Calculations with VASP at the optB88-vdW level are applied to 12 crystals of four elements, one at a time, to find a crystal whose minimum direct gap is 3.641 eV within 0.100 eV. Before these calculations, all structures were relaxed using r2SCAN. The mean atomic mass of every candidate is already known and is listed in the following table.

```
candidate,mean atomic mass (u)
KLaTi2O6 (I-42m),36.97
K3NaW2O6 (P-3),50.33
CsRbIn2Cl6 (F-43m),66.07
MgZnCd2Te4 (Cm),103.11
Lu2TaNbO8 (P2),62.65
Ag2GePbO4 (Ama2),69.95
La2YAl3O9 (P4/mmm),39.44
K3NaSe2O6 (P-3),32.85
Mg2HgSe2S (Cmc2_1),73.20
Ba2TaGaO6 (Fm-3m),62.13
NaAuC2N2 (R-3),45.33
Y2TaNbO8 (P2),48.30
```

The choice of candidates was guided by earlier results for crystals of four elements, in which a higher mean atomic mass is mostly accompanied by a smaller minimum direct gap. K3NaW2O6 is taken as the first candidate and yields 2.095 eV. Too low a result leads next to K3NaSe2O6, whose mean atomic mass of 32.85 u is lower, and the calculation gives 4.711 eV. A straight line through the last two points indicates a mean atomic mass of about 40.00 u, and La2YAl3O9, whose mean atomic mass of 39.44 u is the nearest among the rest, returns 3.655 eV. The crystal thus satisfies the requirement, and the search concluded after three runs.